We want to find the pressure at which SiO2 (P6_322) has a lattice parameter a of 4.8774 Å, with a tolerance of 0.0200 Å. To do this, we run MACE-MPA-0 calculations in MACE at several settings. Only a fixed set of settings is available for the runs, namely 0, 2, 4, 6 and 8 GPa.

To start, we try 0 GPa, which gives 5.1090 Å. The result so far is too high. Since pressure usually shortens the lattice parameters, the next setting should lie on the side that corrects this, so we ran 4 GPa, which gave 4.8822 Å. This result meets the target within the tolerance, so we stopped the search at this point.